We searched for the thickness of a film with (110) faces that brought the minimum direct gap of ZnSe (zinc blende) to 3.160 eV, to within 0.020 eV, using GLLB-SC calculations in GPAW 26.7.0. The calculations started from structures that had already been relaxed with PBEsol. Only a fixed set of settings was available for the simulations: 6, 8, 10 and 12 Å.

The initial run was made at 6 Å and gave 3.454 eV. Since the first run, at one end of the settings, had landed too high, the remaining candidates all lay on one side of it. The calculation at 10 Å followed and returned 3.166 eV. That settled it. The result lay within the tolerance, and two runs had been enough.